## Matching a formation energy within crystals of space group P6_3/mmc that contain oxygen

We search 12 crystals of space group P6_3/mmc that contain oxygen for a formation energy of -1.932 eV/atom within 0.090 eV/atom, running MACE-MPA-0+D3(BJ) in MACE for one candidate after another. The table lists the volume per atom of each candidate, taken from earlier calculations.

| candidate | volume per atom (Å³) |
|---|---|
| GeO2 | 21.2 |
| KLiO2 | 13.2 |
| Na2CO3 | 12.5 |
| LiNbO2 | 9.8 |
| ScGaO3 | 11.2 |
| YAuO2 | 16.7 |
| Cs3AgO | 37.8 |
| Ag2CO3 | 14.1 |
| YAlO3 | 11.9 |
| NaAgCO3 | 12.9 |
| ScHO2 | 10.0 |
| AlInO3 | 11.0 |

For crystals of space group P6_3/mmc that contain oxygen, earlier results link a larger volume per atom to a higher formation energy in most cases. This trend guides which candidate is tried next.

1. We start with Ag2CO3. Its formation energy comes out as -0.793 eV/atom.
2. Too high. The next candidate, LiNbO2, has a smaller volume per atom of 9.8 Å³ and gives -2.483 eV/atom.
3. From a linear estimate, the target lies at a volume per atom of about 11.2 Å³. Among the candidates left, ScGaO3 is closest with 11.2 Å³, giving -2.921 eV/atom.
4. For ScGaO3, the result moved the wrong way. The volume per atom is evidently not the only factor. Since the value is too low, we choose NaAgCO3, whose volume per atom is larger at 12.9 Å³. The result is -1.384 eV/atom.
5. A linear estimate from the last two results points to a volume per atom near 12.3 Å³. The closest remaining candidate is Na2CO3, at 12.5 Å³, with a result of -1.927 eV/atom.

With this result, the sought crystal is found and the search is complete.